The task was to find the share of V replaced by Cr at which the formation energy of TaVC2 (P-6) reached 0.013 eV/atom, within 0.007 eV/atom. This was answered with calculations using LDA in VASP. Runs could be carried out only at 0, 33.3, 66.7 and 100 %.

We started at 66.7 %, which gave 0.067 eV/atom.
Because the value was too high and one run could not tell the direction, the next run was placed at 33.3 %. It gave 0.017 eV/atom.
The value fell within the tolerance around the target of 0.013 eV/atom, which ended the search.